# Which of the crystals that contain gallium comes closest to a target Debye temperature?

Which of 8 crystals that contain gallium has a Debye temperature of 513 K, within 9 K? The Debye temperature is calculated with MACE-MPA-0 in MACE, one candidate at a time. The table below lists the candidates with their mean atomic mass, which is already known.

| candidate | structure | mean atomic mass (u) |
|---|---|---|
| GaIn3Cd2O8 | R-3m | 54.79 |
| Ga5As3P2 | Imm2 | 63.53 |
| Al3Ga4As6P | I-4m2 | 60.02 |
| Ba2GaSbO6 | P4/mmm | 56.21 |
| Y2Al3GaN6 | Cm | 34.38 |
| AlGa2In2Sb2As3 | Cm | 86.44 |
| AlGa2InSb4 | Pm | 96.04 |
| Sc2GaAsN4 | Pm | 36.32 |

We can be guided by a trend seen before in crystals that contain gallium: those with a higher mean atomic mass mostly have a lower Debye temperature.

We start with GaIn3Cd2O8. The calculation gives 370 K. Too low. We therefore choose Y2Al3GaN6, whose mean atomic mass is lower (34.38 u), and find 515 K. This crystal meets the requirement, and we stop here after two runs.